The question is which of 11 crystals of three elements has a maximum zone-centre phonon frequency without LO shift of 268.3 cm⁻¹, within 20.0 cm⁻¹. The maximum zone-centre phonon frequency without LO shift is calculated one candidate at a time with LDA in CP2K 2026.2.

Earlier calculations give the mean nearest-neighbour distance for every candidate. The following table lists them.

<table>
<tr><th>candidate</th><th>mean nearest-neighbour distance (Å)</th></tr>
<tr><td>AlGa4As5 (I-4)</td><td>2.43</td></tr>
<tr><td>HgPbS2 (P-4m2)</td><td>2.60</td></tr>
<tr><td>BiSbSe3 (R3m)</td><td>2.85</td></tr>
<tr><td>RbZn4As3 (P4/mmm)</td><td>2.62</td></tr>
<tr><td>Ga2Te2S (R3m)</td><td>2.61</td></tr>
<tr><td>B2PN (P-6m2)</td><td>1.67</td></tr>
<tr><td>Al7AsP6 (R3m)</td><td>2.35</td></tr>
<tr><td>YGaN2 (P3m1)</td><td>2.01</td></tr>
<tr><td>ScAlP2 (P3m1)</td><td>2.39</td></tr>
<tr><td>ZnPbTe2 (P3m1)</td><td>2.77</td></tr>
<tr><td>Al3CoCu (P3m1)</td><td>2.39</td></tr>
</table>

The choice of candidates follows a trend seen in earlier results for crystals of three elements. In these, a larger mean nearest-neighbour distance usually comes with a lower maximum zone-centre phonon frequency without LO shift.

1. The calculation for B2PN comes first. It yields 1372.5 cm⁻¹.
2. Too high, so we move to a larger mean nearest-neighbour distance. The candidate is ZnPbTe2, at 2.77 Å. The calculation yields 197.2 cm⁻¹.
3. The target is estimated at a mean nearest-neighbour distance of about 2.70 Å by a straight line through the last two points, and RbZn4As3, with 2.62 Å, is the closest remaining choice. It gives 234.0 cm⁻¹.
4. A straight line through the last two results puts the target at a mean nearest-neighbour distance of about 2.48 Å. Of the crystals left, AlGa4As5 comes nearest with 2.43 Å, and it gives 352.9 cm⁻¹.
5. From a linear estimate through the last two points, the target lies at a mean nearest-neighbour distance of about 2.57 Å. HgPbS2, at 2.60 Å, comes closest and returns 257.8 cm⁻¹.

This crystal fulfils the target of 268.3 cm⁻¹. The search is complete.